### Mean nearest-neighbour distance of CdSnO2 (P4mm) as a function of pressure

Target for CdSnO2 (P4mm): mean nearest-neighbour distance of 2.222 Å, tolerance 0.001 Å. The setting varied is pressure. Calculations use vdW-DF-cx in SIESTA 5.4.2. The grid of settings is fixed at 0, 1, 2 and 3 GPa, so every run has to use one of these.

The first calculation, at 0 GPa, returns 2.241 Å.

As pressure usually brings the atoms closer together, a value that is too high calls for a step toward 2 GPa. That run gives 2.222 Å. This is within tolerance of the target, so the search ends.